Strain along [100] under uniaxial stress and the mean nearest-neighbour distance of AlGaIn2As4 (Pm)

The runs below seek the strain along [100] under uniaxial stress at which AlGaIn2As4 (Pm) has a mean nearest-neighbour distance of 2.498 Å, within 0.001 Å. All of them were carried out with PBEsol in the unnamed code. Runs can be carried out at 0, +0.5, +1 and +1.5 % and at no other settings.

Starting at +1 %, the value obtained is 2.501 Å. The value so far was too high, and since stretching a crystal usually moves its atoms apart, the search moved to 0 %, which gave 2.495 Å. From a straight line through the previous two points, the target should lie at about +0.50 %. The run at +0.5 %, the closest setting available, returns 2.498 Å. This meets the target of 2.498 Å within the tolerance, and the search stopped after three runs in total.

The following table records each of the runs described above, kept in the order in which they were made.

```json
[
  {"strain (%)": 1, "mean nearest-neighbour distance (Å)": 2.501},
  {"strain (%)": 0, "mean nearest-neighbour distance (Å)": 2.495},
  {"strain (%)": 0.5, "mean nearest-neighbour distance (Å)": 2.498}
]
```